Finding the biaxial strain in the (100) plane at which YVO4 (I4_1/amd) reaches a target minimum direct gap

Calculations with HSE06 in VASP 6.6.1 are used to determine the biaxial strain in the (100) plane at which the minimum direct gap of YVO4 (I4_1/amd) equals 4.56 eV, within a tolerance of 0.01 eV. The setup permits calculations at -2, -1, 0, +1 and +2 %, and no other values can be chosen.

A first calculation is made at +2 %. The result is 4.50 eV.

An extreme setting was tried first. Its result falls short of the target, which leaves settings on one side only. Next: 0 %, with 4.56 eV.

This agrees with the target of 4.56 eV within the tolerance, which concludes the search after two runs.